**Finding a crystal of chosen density among crystals of space group P6_3/m**

Among 13 crystals of space group P6_3/m, the task is to find a crystal whose density is 7.144 g/cm³ to within 0.200 g/cm³. The density is calculated with PET-MAD-S 1.6, in UPET 0.3.1, candidate by candidate. The mean atomic mass of each candidate is already known and is listed below.

```
candidate   mean atomic mass (u)
BiCl3                      78.83
Sn3N4                      58.88
Sn3P4                      68.58
Cs2TiGe3O9                 45.04
BaMo3Te3                  115.43
Sc3Ru2                     67.40
Si3N4                      20.04
Ba3GaN3                    74.82
Sn3Sb4                    120.45
Ti3S4                      38.83
Hf3Ru2                    147.52
Nb3Te4                    112.73
Ge3N4                      39.13
```

For crystals of space group P6_3/m, earlier data link a higher mean atomic mass to a higher density in most cases, and this steers the selection.

First comes Si3N4. Its density is 3.202 g/cm³.

As the value is below the target, BiCl3 is chosen next for its higher mean atomic mass of 78.83 u. It yields 5.045 g/cm³.

A linear estimate from the last two results places the target near a mean atomic mass of 145.79 u. The closest remaining candidate is Hf3Ru2, at 147.52 u, which gives 12.580 g/cm³.

By a linear estimate, the target corresponds to a mean atomic mass of about 97.96 u. Of the remaining candidates, Nb3Te4 is closest at 112.73 u. Its result is 7.061 g/cm³.

The search ends with this crystal, which meets the target after four runs.